PBEsol calculations in VASP 6.6.1 are used to find the biaxial strain in the (10-10) plane at which MnSe (NiAs type) has a minimum optical phonon frequency of 88.43 cm⁻¹, to within 0.50 cm⁻¹. Runs are limited to 0, +0.5, +1 and +1.5 %.

Starting at +1 %, the result is 92.09 cm⁻¹.
Too high. One run does not show which way to go, so a second run is made at +0.5 %: 95.49 cm⁻¹.
From a linear estimate, the target lies at about +1.54 %. Running the nearest setting, +1.5 %: 88.69 cm⁻¹.
That lies close enough to the target of 88.43 cm⁻¹, and the search stops here after three runs.